The task was to find which of 8 films with (001) faces had a net spin moment per atom of 2.5 μB, within 0.1 μB. The net spin moment per atom was calculated with AM05 in SIESTA for one candidate at a time. The crystal structures had been relaxed beforehand with PBEsol.

Earlier calculations had given the density of states near the Fermi level for every candidate. The values were as follows.

```
candidate       crystal structure                     film  DOS within 0.2 eV of the Fermi level (states/eV per atom)
FeCo3(001)                   C2/c                    8.1 Å                                                        1.1
CoRu(001)                       –   8 Å, Ru at the surface                                                        1.7
VPt4Si2Ge(001)                  –    7 Å, V at the surface                                                        0.6
AlIn2Fe4(001)                   –  10 Å, In at the surface                                                        0.8
Fe(001)                       bcc                    9.8 Å                                                        1.2
GaMo4S8(001)                F-43m                    9.7 Å                                                        0.5
TiWMoSi6(001)                   –  10 Å, Ti at the surface                                                        0.6
Sr2VO4(001)                I4/mmm                   18.8 Å                                                        0.3
```

Among films with (001) faces, earlier results indicated that the net spin moment per atom was mostly larger where the density of states near the Fermi level was higher. The search was guided by this. The first candidate was FeCo3(001), whose net spin moment per atom came out at 1.8 μB. Since the value was too low, the next candidate had a higher density of states near the Fermi level. This was Fe(001), with a density of states near the Fermi level of 1.2 states/eV per atom, and it gave 2.5 μB. This was the crystal in question, found after two runs.